The aim is to identify, among 12 films with (11-20) faces, a crystal whose electron affinity is 4.70 eV within 0.04 eV. Calculations with PBE in CP2K 2026.2 are performed on one candidate at a time. The atomic positions and cell shapes were taken from earlier relaxations carried out with PBEsol. For each candidate the band gap is known from prior calculations, as set out below.

\begin{tabular}{lrrr}
\hline
candidate & crystal structure & film & band gap (eV) \\
\hline
Si3Ge2C(11-20) & P3m1 & 3.6 Å & 0.5 \\
AlInS3(11-20) & R3c & 6.3 Å & 1.2 \\
ZnSiN2(11-20) & R3m & 9.2 Å & 1.3 \\
YNbSN2(11-20) & P-6m2 & 3.6 Å & 1.4 \\
Ga5Sb2As2P(11-20) & R3m & 6.2 Å & 0.2 \\
MnCdTeSe(11-20) & R3m & 4.4 Å & 0.8 \\
Zn3CdHgS5(11-20) & R3m & 3.9 Å & 2.3 \\
AlInAsP(11-20) & R3m & 4.1 Å & 1.9 \\
Cd4HgSe4S(11-20) & R3m & 6.4 Å & 1.4 \\
Al2Ga3Sb5(11-20) & R3m & 8.7 Å & 0.6 \\
Ga2AsP(11-20) & P3m1 & 3.9 Å & 1.9 \\
SnGeSiC(11-20) & P3m1 & 7.4 Å & 0.3 \\
\hline
\end{tabular}

The choice of candidates rests on earlier findings for films with (11-20) faces, according to which their band gaps and electron affinities mostly vary in opposite directions. For Si3Ge2C(11-20), the first candidate, the electron affinity is found to be 4.34 eV. The value lies below the target. The next candidate is therefore Ga5Sb2As2P(11-20), with a smaller band gap of 0.2 eV, and its calculation yields 4.71 eV. The result matches the target of 4.70 eV, so this crystal is the one sought, found after two runs.